Here's a search for the share of Zr replaced by Hf at which ZrAlNi (P-62m) has a density of 8.47 g/cm³ (tolerance 0.20 g/cm³). All runs are PBEsol, done in VASP 6.6.1. Keep in mind that runs are only possible at 0, 33.3, 66.7 and 100 %, so the answer has to be one of those settings.

The first run, at 0 %, gives 6.29 g/cm³. Since the first run used an extreme setting and its value was too low, the search can only move one way from there. The next run, with 66.7 %, gave 8.49 g/cm³. 66.7 % does it, with 8.49 g/cm³. The target of 8.47 g/cm³ was reached in two runs. For exactly 8.47 g/cm³, interpolation between runs gives a setting of about 66.1 %.